The question is at which strain along [010] under uniaxial stress the volume per atom of TiAl6W (C2/m) reaches 15.338 Å³, within 0.020 Å³. I answered it with r2SCAN calculations in VASP 6.6.1. You can't pick an arbitrary value here. Runs are possible only at -1.5, 0, +1.5 and +3 %.

A first calculation at 0 % comes out at 15.105 Å³. The value so far is too low. Since stretching a crystal usually gives it more volume, the next setting to try is +1.5 %, and that gives 15.217 Å³. Fitting a straight line to the last two runs suggests +3.1 %. The closest setting on offer is +3 %, and the result is 15.335 Å³. The result is within the tolerance around the target, which ends the search after three runs.